Which of 15 crystals that contain zinc has a minimum direct gap of 1.916 eV, within 0.100 eV? We calculate the minimum direct gap for one candidate at a time, with WC in FLEUR. The geometries are those relaxed with PBEsol, not with the method used for the values. We already know the mean atomic mass for each candidate:

```
candidate   structure  mean atomic mass (u)
MgZnO2           Fmm2                    30
MgZnO2         Pmn2_1                    30
ZnPbTe2         P-4m2                   132
ZnCd2S3          P3m1                    64
Mg3ZnO4          R-3m                    25
ZnPbSeS           R3m                    96
ZnHgS2            R3m                    83
Mg3ZnO4          Cmmm                    25
Zn4SeS3          P3m1                    55
LaScZnO4         I4mm                    45
MgZn2BeTe4       P3m1                    84
HfZn2SnO6          R3                    52
ZnCdSe2          P3m1                    84
ZnBeTe2         P-4m2                    82
Zn3CdTe3Se       Pmm2                    96
```

Earlier results for crystals that contain zinc show that those with a higher mean atomic mass mostly have a smaller minimum direct gap. We use this to guide the choice.

1. Mg3ZnO4 (R-3m) goes first. It gives 3.319 eV.
2. The result lies above the target. The next candidate needs a higher mean atomic mass. We take ZnBeTe2 (82 u) and get 1.965 eV.

This crystal meets the target. No further calculation is needed.